Finding the strain along a shortest lattice vector under uniaxial stress that gives VSe2 (single layer) the wanted density of states near the Fermi level

To find the strain along a shortest lattice vector under uniaxial stress that brings the density of states near the Fermi level of VSe2 (single layer) to 0.494 states/eV per atom, within a tolerance of 0.007 states/eV per atom, a sequence of PBEsol calculations was run with CP2K. Only the settings -3, -1.5, 0, +1.5 and +3 % are accessible to the calculations, which restricts the comparison to these points.

At 0 %, the initial calculation yields 0.549 states/eV per atom. Being too high, the value calls for a second run to find the direction, and at -3 % this yields 0.628 states/eV per atom.

A straight line through the last two runs reaches the target at about +2.1 %, and the nearest available setting, +1.5 %, gives 0.513 states/eV per atom. Moving in the right direction without yet reaching the target, the search proceeds to +3 %, where the result is 0.491 states/eV per atom. The result is therefore close enough to the target, and the search concluded after four runs.